The target was an electron affinity of 4.387 eV, within 0.060 eV. The candidates were 15 films with (11-20) faces. I calculated one at a time, with r2SCAN+D4 in VASP 6.6.1. All crystal structures come from an earlier relaxation with PBE. Here is the band gap of each candidate from earlier calculations.

| candidate | crystal structure | film | band gap (eV) |
|---|---|---|---|
| Ga3Sb2As(11-20) | P3m1 | 4.3 Å | 1.3 |
| LiGaSe2(11-20) | – | 8 Å, Se at the surface | 1.7 |
| GaInAsP(11-20) | P3m1 | 4.1 Å | 2.1 |
| LiCl(11-20) | wurtzite | 11.8 Å | 6.6 |
| Ga2InSb2As(11-20) | P3m1 | 8.8 Å | 1.0 |
| Mg3ZnO4(11-20) | P3m1 | 6.6 Å | 2.8 |
| MgCd2Te3(11-20) | P3m1 | 4.7 Å | 2.6 |
| Li2Ga2TeSe3(11-20) | – | 8 Å, Te at the surface | 1.6 |
| Cd2SeS(11-20) | P3m1 | 8.6 Å | 2.1 |
| Al4SbAs2P(11-20) | – | 8 Å, Sb at the surface | 1.2 |
| Cd5Se2S3(11-20) | R-3m | 4.0 Å | 1.4 |
| Si3C(11-20) | P3m1 | 3.4 Å | 0.3 |
| GaInSb2(11-20) | P3m1 | 6.8 Å | 0.7 |
| HgCdSe2(11-20) | P3m1 | 6.6 Å | 1.6 |
| Al8BiSbAs4P2(11-20) | – | 8 Å, Bi at the surface | 1.2 |

Among films with (11-20) faces, a larger band gap mostly goes with a smaller electron affinity. That guides the choice here.

The first run was for Cd5Se2S3(11-20). It gave an electron affinity of 4.207 eV.

The value was too low, so the next candidate needed a smaller band gap. Al4SbAs2P(11-20) has 1.2 eV. Its result was 4.188 eV.

The result for Al4SbAs2P(11-20) moved away from the target, against the rule of thumb. So band gap isn't all that counts. I carried on with the search. We fall short of the target, so the next candidate is GaInSb2(11-20), with a smaller band gap of 0.7 eV. Its result is 4.372 eV.

That matches 4.387 eV within the tolerance. This is the one. It took three runs.